The task is to find a crystal with a formation energy of −0.30 eV/atom, within 0.06 eV/atom, among 11 crystals that contain boron. Calculations run one by one with PBEsol in VASP 6.6.1.

Table of mean nearest-neighbour distances, one per candidate, from earlier calculations:

| candidate | structure | mean nearest-neighbour distance (Å) |
|---|---|---|
| InB4P5 | Cm | 2.0206 |
| CdCoB2 | Amm2 | 2.0142 |
| Lu2HfB6 | R-3m | 2.0636 |
| LiInB2C2 | Imm2 | 1.8544 |
| Sc3BN4 | Pm | 1.8342 |
| BSbO4 | I-4 | 1.5458 |
| AlB2SbAsP | Cm | 2.1410 |
| NaBCl4 | Cmcm | 2.0238 |
| GaB2Sb2As | Imm2 | 2.2057 |
| GaBSbP3 | P3m1 | 2.1994 |
| Co3NiB2 | Fmm2 | 2.0946 |

The search relies on earlier results for crystals that contain boron. In these, the formation energy is mostly higher where the mean nearest-neighbour distance is larger.

1. The search starts with Lu2HfB6, which gives −0.86 eV/atom.
2. The result is below the target. GaB2Sb2As has a larger mean nearest-neighbour distance (2.2057 Å) and is tried next. It gives 0.18 eV/atom.
3. By a straight line through the last two points, the target lies at a mean nearest-neighbour distance of about 2.1401 Å. The next pick is AlB2SbAsP (2.1410 Å), which gives 0.08 eV/atom.
4. That is too high. Next comes a crystal with a smaller mean nearest-neighbour distance: Co3NiB2, at 2.0946 Å. It gives −0.30 eV/atom.

This is the crystal the search was for. The search ends.